Using rev-vdW-DF2 in VASP, we calculate the effective hole mass of 12 crystals that contain lead one at a time until one reaches 1.392 mₑ, within 0.070 mₑ. The band gap of every candidate is already known from earlier calculations and is collected below.

| candidate | band gap (eV) |
|---|---|
| MgPbO2 (Amm2) | 0.772 |
| MgPb2O3 (P4mm) | 1.879 |
| VPb3PO8 (R3m) | 3.089 |
| SnPbO2 (Cmc2_1) | 1.465 |
| ZnPbSe2 (Cm) | 0.565 |
| BePb4Se4S (I4mm) | 0.452 |
| Pb2SeS (P4/nmm) | 0.326 |
| Sn3PbO4 (Cm) | 1.365 |
| ZrPbCO (P3m1) | 0.293 |
| SnPbI2F2 (P4mm) | 1.573 |
| MgPb2S3 (P-3m1) | 0.424 |
| PbO (Cmce) | 1.690 |

Earlier results for crystals that contain lead show that those with a larger band gap mostly have a larger effective hole mass. This trend guides the choice among the candidates. Starting with Sn3PbO4, we obtain an effective hole mass of 1.107 mₑ. This is too low, so a crystal with a larger band gap is chosen next: PbO, with a band gap of 1.690 eV. It gives 2.674 mₑ. Drawing a straight line through the two most recent results, the target corresponds to a band gap of roughly 1.424 eV. Of the candidates left, SnPbO2 (1.465 eV) is nearest, and its result is 1.389 mₑ. That crystal meets the target within the tolerance, so the search concludes here, having taken three runs.